Dependence of the volume per atom of Ga3In2As3P2 (Imm2) on pressure

The aim was to find the pressure at which the volume per atom of Ga3In2As3P2 (Imm2) reached 23.21 Å³, within 0.06 Å³. This was determined by calculations with LDA in CP2K 2026.2. Only the settings 0, 1, 2 and 4 GPa were accessible to the calculations.

Starting at 2 GPa, the calculation gave a value of 22.63 Å³.

The current value was too low, and because pressure lowers the volume per atom, the search turned to the side this implied. At 0 GPa the result was 23.23 Å³.

The value was within the tolerance, so the search concluded after two runs.